# Strain along [100] under uniaxial stress needed for a target minimum direct gap of Y3Al2GaIn2N8 (Cm)

Which strain along [100] under uniaxial stress brings the minimum direct gap of Y3Al2GaIn2N8 (Cm) to 1.508 eV, within 0.008 eV? Calculations with PBEsol, done in the unnamed code, settle this. The available settings are -2.4, -1.2, 0, +1.2 and +2.4 %. No other setting can be run.

Run 1 is at 0 %. It gives 1.447 eV. The value so far is too low. A second run follows at -2.4 %, to see which way to go. Result: 1.513 eV. The setting -2.4 % gives 1.513 eV, which meets the target. The search used two runs.